Tuning the band gap of RbIO4 (F-43m) by pressure

Target: a band gap of 1.746 eV for RbIO4 (F-43m), within 0.030 eV. Calculations with AM05 in SIESTA search over pressure. Only the settings 0, 1.5, 3 and 6 GPa are available for runs.

The search starts at 0 GPa and gets 1.978 eV. The first run used the extreme setting and gave a value that is too high, so only settings on one side remain. The next is 1.5 GPa, which gives 1.737 eV.

This is within tolerance of the target, 1.746 eV, and the search ends after two runs. By interpolation, about 1.44 GPa would give exactly 1.746 eV.